Identifying a crystal of specified mean nearest-neighbour distance among crystals of two elements

The task is to identify which of 10 crystals of two elements has a mean nearest-neighbour distance of 2.89 Å, within 0.04 Å. The mean nearest-neighbour distance is calculated with PBEsol in VASP 6.6.1, one candidate at a time. The following table gives the known mean atomic mass for every candidate.

| candidate | structure | mean atomic mass (u) |
|---|---|---|
| HfRu | CsCl type | 140 |
| Pd3Pt | R-3m | 129 |
| VS | rock salt | 42 |
| Ru5Mo3 | R32 | 99 |
| La5Sb3 | P6_3/mcm | 132 |
| CrN | NiAs type | 33 |
| Co4N | P-43m | 50 |
| Al7Ni | C2/m | 31 |
| Hf6C5 | C2/m | 103 |
| ScTe | NiAs type | 86 |

Since earlier results for crystals of two elements show a larger mean nearest-neighbour distance mostly where the mean atomic mass is higher, the candidates are chosen with this in view. VS is calculated first. Its mean nearest-neighbour distance is 2.41 Å. Since the result is too low, the search moves to a higher mean atomic mass. The candidate ScTe, whose mean atomic mass is 86 u, gives 2.91 Å. It is thus the crystal that was sought, and the search ends here.